The aim is to find the biaxial strain in the (0001) plane at which GeSn2Se6 (P-31m) has a density of 5.86 g/cm³, within 0.01 g/cm³. Each run is a MACE-MPA-0+D3(BJ) calculation in MACE 0.3.16. Runs can only be done at -1.2, 0, +1.2 and +2.4 %.

At 0 %, the first value is 5.94 g/cm³. So far the result is too high. It is known that stretching a crystal usually lowers its density. This points to +2.4 % as the next setting, which gives 5.86 g/cm³. This is within the tolerance. The search is complete.